# Identification of a crystal with a specified mean nearest-neighbour distance among crystals that contain aluminium

The aim is to identify which of 11 crystals that contain aluminium has a mean nearest-neighbour distance of 1.928 Å, within 0.020 Å. The mean nearest-neighbour distance is calculated for one candidate at a time with PET-OMAD-S+D3(BJ) in UPET. The mean atomic mass of each candidate is already known and is listed below.

```
candidate         structure  mean atomic mass (u)
Al2In3As5               R3m                 77.30
Al2AsP                P-4m2                 39.96
AlAs            zinc blende                 50.95
AlB2N3                 Amm2                 15.10
Al4Se3S3               P2/m                 44.10
Al2GaN3                  R3                 27.62
AlGaInSbAs2              C2                 80.52
Al2SeS               P6_3mc                 41.25
Sc3AlN4              P4/mmm                 27.23
Al4GaAs5                 Cm                 55.23
Al2In4B2Sb3As5           C2                 79.67
```

In earlier results for crystals that contain aluminium, the mean atomic mass and the mean nearest-neighbour distance mostly rise together: a higher mean atomic mass goes with a larger mean nearest-neighbour distance. This trend is used in selecting the next candidate. Starting with Al2AsP, a value of 2.378 Å was obtained. To bring the value down, the search moved to a lower mean atomic mass: AlB2N3, with 15.10 u, gave 1.544 Å. A linear estimate from the last two points places the target near a mean atomic mass of 26.55 u. The closest remaining candidate is Sc3AlN4, at 27.23 u, which yielded 2.108 Å. The range from 15.10 u to 27.23 u is indicated for the mean atomic mass of the wanted crystal by the results so far and by the rule used to guide the search. No untried candidate is found in that range, so the search is closed without a result. The closest value obtained was that of Sc3AlN4, 2.108 Å.